At what biaxial strain in the (010) plane does NbBiTe4 (Imma) reach a volume per atom of 35.33 Å³, within 0.02 Å³? Calculations with optB88-vdW in CP2K can answer that, as follows. Only the following settings can be run: -1, -0.5, 0, +0.5 and +1 %.

I started at 0 %, which gives 35.22 Å³. So far the result is too low, and because stretching a crystal usually gives it more volume, the search moves to +1 %. That run gives 35.48 Å³. Fitting a straight line to the last two runs gives roughly +0.42 %. Taking the nearest available setting, +0.5 %, the result is 35.34 Å³. That falls within the tolerance around the target, which ends the search.